At what pressure does ZrPbSeO2 (P4/mmm) attain a band gap of 0.90 eV, to within 0.01 eV? Calculations with PBEsol in the unnamed plane-wave code are used to answer this. Calculations are available only at the following settings: 0, 3, 6 and 12 GPa.

Starting at 12 GPa, one obtains 0.73 eV. The first run used the extreme setting, and the value it gave is too low. Only settings on one side of the range remain, so 3 GPa is tried next. It gives 0.86 eV. The last two results, joined by a straight line, point to about 0.2 GPa. Calculation at the nearest available setting, 0 GPa, returns 0.90 eV. The target of 0.90 eV is thereby met within the tolerance, and the search stops here.